For VB (Cmcm), the biaxial strain in the (001) plane is varied until the volume per atom lies within 0.020 Å³ of 8.973 Å³. The volume per atom at each setting is calculated with PBE in Quantum ESPRESSO 7.5. Runs are available only at -0.75, 0, +0.75 and +1.5 %.

Run 1 at 0 %: 9.075 Å³. The result so far is too high. Since stretching a crystal usually gives it more volume, the next run uses -0.75 %, which gives 8.965 Å³.

The result matches the target of 8.973 Å³ within the tolerance, so the search stops after two runs. Between the runs, the interpolated setting for exactly 8.973 Å³ is about -0.695 %.